The question here is at which share of P replaced by C the mean nearest-neighbour distance of TaP (WC type) reaches 2.32 Å, within 0.01 Å. We answer it with PBEsol calculations in the unnamed plane-wave code. Keep in mind that runs are possible only at 0, 33.3, 66.7 and 100 %, and at no other setting.

Starting at 100 %, we get 2.26 Å. Starting at the edge of the available settings gave a value below what we want. Nothing lies past that edge, so the search can only continue inward, with 66.7 %. That run gives 2.31 Å. That falls within the tolerance, so we are done.